Of 8 crystals that contain tin, one was sought with a band gap of 2.25 eV, within 0.09 eV. The band gap was calculated candidate by candidate, using r2SCAN in the unnamed plane-wave code. Values of mean nearest-neighbour distance from earlier calculations, one per candidate:

\begin{tabular}{lr}
\hline
candidate & mean nearest-neighbour distance (Å) \\
\hline
Ca2SnO4 (P2\_1/c) & 2.05 \\
Ti2Sn3O10 (Cmmm) & 1.99 \\
CuAg2Sn (Pmm2) & 2.84 \\
Si3Ge4Sn (Fmm2) & 2.41 \\
Cu2SnTe3 (Imm2) & 2.61 \\
SnPb3Te4 (Cmmm) & 3.23 \\
LaAuSn (P6\_3mc) & 2.94 \\
LiAg2Sn (P4/mmm) & 2.94 \\
\hline
\end{tabular}

For crystals that contain tin, earlier results showed mean nearest-neighbour distance and band gap moving in opposite directions: where the mean nearest-neighbour distance was larger, the band gap was mostly smaller. The candidates were chosen accordingly.

A first calculation on Cu2SnTe3 gave a band gap of 0.00 eV.

To bring the value up toward the target, a smaller mean nearest-neighbour distance was tried: Ti2Sn3O10, at 1.99 Å, which gave 2.22 eV.

The value fell within the tolerance, so the search ended with this crystal.